Our target is a band gap of 0.263 eV for Mg3Zn2O5 (C2/m), within 0.007 eV. We vary the thickness of a film with (100) faces and calculate each setting with PBEsol in Quantum ESPRESSO. At present the workflow accepts just the settings 4.3, 8.7, 13 and 17.3 Å.

The first run, at 8.7 Å, gives 0.167 eV.

This is too low, and one run does not show which way to go, so we make a second run at 17.3 Å. It gives 0.291 eV.

The target lies between the results at 8.7 Å and 17.3 Å, so we run 13 Å next, which lies between them. It gives 0.259 eV.

The search ends here: 13 Å gives 0.259 eV, which meets the target.

The table below lists all runs described above, in the order in which we made them.

| thickness (Å) | band gap (eV) |
|---|---|
| 8.7 | 0.167 |
| 17.3 | 0.291 |
| 13 | 0.259 |